**Target elastic constant C12 of GaSb (zinc blende) and the corresponding pressure**

We require the pressure that brings the elastic constant C12 of GaSb (zinc blende) to 51.3 GPa (tolerance 0.9 GPa). Runs were made with VASP at the PBEsol level. For this study, calculations are possible at 0, 1, 2, 3 and 4 GPa and at no other setting.

A first calculation at 0 GPa yields 37.2 GPa.

Because the first setting was at the edge of the range and its value was too low, the remaining settings all lie in one direction. 2 GPa follows and returns 46.4 GPa.

A straight line through the last two runs suggests 3.1 GPa. The nearest setting that can be used is 3 GPa, giving 51.6 GPa.

That lies within tolerance, and no further runs are needed.